Finding the thickness of a film with (110) faces that gives InN (zinc blende) a target minimum direct gap

For InN (zinc blende), we search for the thickness of a film with (110) faces that gives a minimum direct gap of 0.426 eV within 0.040 eV, using LDA in VASP 6.6.1. All structures use geometries that PBEsol relaxed beforehand. A run is possible at 3.5, 7.1, 10.6 and 14.1 Å, and at no setting in between or beyond.

At 7.1 Å, the first calculation yields 0.660 eV. The result exceeds the target. To learn which way to move, we add a run at 3.5 Å and get 1.149 eV. We reverse the direction and run at 10.6 Å, which returns 0.450 eV. This lies within the tolerance, so the search stops.